Runs with RPBE in VASP are used to pin down the pressure at which the density of CdS (P6_3mc) equals 4.464 g/cm³, to within 0.007 g/cm³. For reference, the available settings are 0, 0.5, 1 and 1.5 GPa, and no others.

First run at 0 GPa: 4.417 g/cm³. Current result too low. Physically, pressure raises the density. That points towards 1 GPa, which returns 4.507 g/cm³. The last two runs, joined by a straight line, point to roughly 0.52 GPa. Running at 0.5 GPa, the nearest available, gives 4.463 g/cm³. That is within the tolerance of the target, so the search stops here after three runs.